Task: find which of 9 crystals of space group Pna2_1 has a density of 6.11 g/cm³, within 0.10 g/cm³. The density is calculated for one candidate at a time with PBE in VASP.

The known mean atomic mass of each candidate is listed below.

| candidate | mean atomic mass (u) |
|---|---|
| MgSiN2 | 20.1 |
| CdZnS2 | 60.5 |
| ZnGeN2 | 41.5 |
| GaAlN2 | 31.2 |
| SiBN2 | 16.7 |
| BeCdO2 | 38.4 |
| ZnSiN2 | 30.4 |
| ScAlN2 | 25.0 |
| Cd2TeO | 92.1 |

The choice of candidates follows a trend seen earlier for crystals of space group Pna2_1. Where the mean atomic mass is higher, the density is mostly higher as well.

1. The search begins with GaAlN2, for which the result is 4.63 g/cm³.
2. Too low. Moving to a higher mean atomic mass, CdZnS2 (60.5 u) is calculated and yields 4.38 g/cm³.
3. CdZnS2 deviates from the expected trend: its value moved away from the target. Mean atomic mass alone does not determine the outcome. Continuing. Since the result is below target, Cd2TeO is chosen for its higher mean atomic mass of 92.1 u. It gives 6.17 g/cm³.

The value agrees with 6.11 g/cm³ within tolerance, which identifies this crystal as the one being searched for.